The question is at which shear strain between [001] and [110] the minimum direct gap of SiC (zinc blende) reaches 5.232 eV, within 0.030 eV. We answer it with G0W0@PBE calculations in VASP. All structures come from a preceding relaxation carried out with PBEsol. For this question, only the settings 0, +1.8, +3.6 and +5.4 % are open to us in the runs.

We start at +5.4 % and obtain 5.171 eV. Because the opening run was made at an extreme setting and already gave a value that is too low, the search can only move in one direction. We continue with +1.8 %, which yields 5.490 eV.

The target is enclosed by the runs at +1.8 % and +5.4 %. We therefore take +3.6 %, between the two, and obtain 5.341 eV. The target of 5.232 eV is enclosed by the results for +3.6 % and +5.4 %, two neighbouring settings, but the tolerance is met by neither. The nearer result belongs to +5.4 % and is 5.171 eV. If one joins the two results by a straight line, it crosses the target at about +4.8 %.

Below, the runs described in this section are listed in the order in which they were done.

\begin{tabular}{lr}
\hline
strain (\%) & minimum direct gap (eV) \\
\hline
5.4 & 5.171 \\
1.8 & 5.490 \\
3.6 & 5.341 \\
\hline
\end{tabular}